This exercise finds the strain along [0001] under uniaxial stress giving CuI (wurtzite) a maximum zone-centre phonon frequency without LO shift of 128 cm⁻¹, within 1 cm⁻¹. All runs are PBE calculations in VASP 6.6.1. The calculations can be set up for the following settings and no others: 0, +1, +2 and +3 %.

The search begins at 0 %, with a result of 136 cm⁻¹. The first result, taken at an end of the range, was too high. This leaves only one direction open. Running with +2 % gives 128 cm⁻¹. The value is close enough to the target, so the search ends after two runs.